Which of 10 crystals of space group R3m reaches a maximum zone-centre phonon frequency without LO shift of 213.36 cm⁻¹, within 20.00 cm⁻¹? PET-OMat-S calculations in UPET test one candidate at a time.

The bulk modulus of every candidate is known from earlier calculations and listed below.

```
candidate   bulk modulus (GPa)
Ga5Bi2Sb3                38.20
TaAlSiC                 160.50
CaCdFe4O8               135.73
ZnCd3Te3Se               38.16
CoPtRu2Si8              161.45
Si6GeC7                 202.47
ZrHfN2                  179.58
Ti3V2C2N3               266.55
AlBSbAs                  76.07
Al2In2AsN5              127.75
```

For crystals of space group R3m, earlier results suggest that the maximum zone-centre phonon frequency without LO shift is mostly higher where the bulk modulus is higher, so the choice follows the bulk modulus.

First candidate: ZrHfN2, with a maximum zone-centre phonon frequency without LO shift of 508.43 cm⁻¹. To come down, the next choice is Al2In2AsN5, whose bulk modulus of 127.75 GPa is lower. It gives 699.38 cm⁻¹. Al2In2AsN5 breaks the rule of thumb and moves away from the target. Since bulk modulus is not all that counts, the search goes on. To come down, the next choice is ZnCd3Te3Se, whose bulk modulus of 38.16 GPa is lower. It gives 180.31 cm⁻¹. A straight line through the two latest results reaches the target at a bulk modulus of about 43.86 GPa. Next is Ga5Bi2Sb3, the closest left at 38.20 GPa, giving 204.47 cm⁻¹. This crystal is the one the search was looking for.